**Hunting through crystals of space group Cm for a target effective electron mass**

The task: find among 13 crystals of space group Cm one whose effective electron mass is 0.38 mₑ, within 0.05 mₑ. I worked through the candidates one at a time with LDA in SIESTA.

Before choosing, it helps to look at the band gap of the candidates, which earlier calculations have already supplied. The table below gathers them.

| candidate | band gap (eV) |
|---|---|
| YSc2InO6 | 3.23 |
| Cd4TeSe2S | 0.46 |
| Mg2ZnCd3Te2Se4 | 0.92 |
| AlIn3Se4 | 0.50 |
| In2SiGeO7 | 2.44 |
| Mg4TeSe2S | 1.99 |
| AlB2PN2 | 0.57 |
| Sc3AlB2N6 | 1.64 |
| Ga4In2AsP5 | 0.89 |
| Sc2InBiO6 | 2.10 |
| MgPb3Se2S2 | 0.55 |
| Si2Sn2SO7 | 0.49 |
| HfSi3Ge2N8 | 1.38 |

Earlier results offer a useful hint for crystals of space group Cm. Those with a larger band gap mostly also have a larger effective electron mass, so I chose with that in mind. The search opens with AlIn3Se4, whose effective electron mass turns out to be 0.09 mₑ. The result is below the target, so I picked Mg2ZnCd3Te2Se4, whose band gap is larger at 0.92 eV. It gives 0.11 mₑ. That is too low, so next comes a crystal with a larger band gap: HfSi3Ge2N8, with 1.38 eV. It gives 0.39 mₑ. That value is what I was looking for, so the search ends with this crystal.